Finding the biaxial strain in the (001) plane that gives WO3 (P4/ncc) the volume per atom we want

Which biaxial strain in the (001) plane gives WO3 (P4/ncc) a volume per atom of 13.885 Å³, to within 0.040 Å³? We find out by calculating with HISS in the unnamed code. We can only run calculations at -2, -1, 0 and +2 %, so those are the settings we have to work with.

The first run, at 0 %, gives 13.509 Å³.
Right now we are too low. Here the physics helps: stretching a crystal usually gives it more volume. That points us to +2 %, which gives 13.889 Å³.
That is within the tolerance, so we stop here after two runs.